## A wanted mean nearest-neighbour distance for LaAlO3 (R-3c), reached by changing the shear strain between [0001] and [11-20]

Goal: the shear strain between [0001] and [11-20] at which the mean nearest-neighbour distance of LaAlO3 (R-3c) reaches 2.0102 Å, within 0.0004 Å. Calculations use PBEsol in VASP. The choice is limited to 0, +1.5, +3 and +4.5 %. Runs at other settings are not possible.

The first run is at 0 %. It gives 2.0158 Å. An extreme setting was used for the first run. The value it gave was too high. The search can only move one way from there. +3 % came next. It gave 2.0081 Å.

The last two points on a straight line give about +2.2 % for the target. The run goes to +1.5 %, the nearest option, and gives 2.0104 Å. The target was 2.0102 Å. This result is within the tolerance. No further runs are needed.

Each run from the steps above is listed here. The order is the order of the runs.

```
strain (%)  mean nearest-neighbour distance (Å)
0                                        2.0158
3                                        2.0081
1.5                                      2.0104
```